The task is to find the strain along [001] under uniaxial stress at which Sr2ZrSnO6 (I4/m) has a maximum zone-centre phonon frequency without LO shift of 764.45 cm⁻¹, to within 2.00 cm⁻¹. The calculations use PBEsol in VASP. The data set covers the settings -1.6, -0.8, 0, +0.8 and +1.6 % and no others.

The first run, at 0 %, gives 777.95 cm⁻¹. Too high so far. A second point is needed to see the direction, and the run at +0.8 % gives 770.44 cm⁻¹. The last two results, joined by a straight line, reach the target at about +1.44 %. Taking the nearest available setting, +1.6 %, gives 765.17 cm⁻¹. This is within the tolerance, so the search ends here.